Calculations with VASP 6.6.1 at the r2SCAN level are employed to determine the biaxial strain in the (001) plane at which the minimum direct gap of Y3AlO6 (Cm) equals 4.40 eV within 0.02 eV. The crystal structures used here had previously been relaxed with PBEsol. Only the settings -2.4, -1.2, 0, +1.2 and +2.4 % are accessible to the calculations, which restricts the comparison to these points.

Starting at 0 %, one obtains 4.63 eV. The result exceeds the target, but one run alone does not reveal which way to move, so a further calculation at +2.4 % follows and gives 4.41 eV. Since this meets the target of 4.40 eV within the tolerance, the search ended here, having required two runs in all.